The aim here is to find the strain along [010] under uniaxial stress at which NaSbO3 (Cmcm) has a transverse strain of -0.41 % to within 0.04 %. We address this with PBEsol in VASP. Runs are available at -2, -1, +1 and +2 % and at no other settings.

A first run at +1 % returns -0.20 %. The value so far is too high. Since a crystal that is stretched in one direction usually shrinks across it, the next run moved to +2 %, which gave -0.40 %. That result lies within the tolerance, and no further runs were needed. The search took two runs in total.